Finding the biaxial strain in the (001) plane that gives Sc2SiGeO7 (Cm) a target band gap

The question addressed here is what biaxial strain in the (001) plane gives Sc2SiGeO7 (Cm) a band gap of 5.144 eV, to within 0.009 eV. Each step is a calculation with r2SCAN+rVV10, carried out in the unnamed plane-wave code. The available settings are limited to -1.6, -0.8, 0, +0.8 and +1.6 %.

The search begins at +0.8 %, which yields 5.023 eV.

Being too low, the first result leaves the direction open. A second run at +1.6 % returns 4.972 eV.

On a straight-line estimate the target falls at about -1.10 %, so the next run is at the nearest setting, -0.8 %. It gives 5.117 eV.

From a linear estimate the target should lie at roughly -1.25 %. The run is made at -1.6 %, the closest available setting, and returns 5.160 eV.

The search ends without a match. The target of 5.144 eV lies between the results for -1.6 % and -0.8 %, which are neighbours among the available settings, yet both are outside the tolerance. -1.6 % comes closest with 5.160 eV. Interpolating linearly gives roughly -1.30 %.

Each run mentioned above appears in the table that follows, listed in the order in which it was carried out.

| strain (%) | band gap (eV) |
|---|---|
| 0.8 | 5.023 |
| 1.6 | 4.972 |
| -0.8 | 5.117 |
| -1.6 | 5.160 |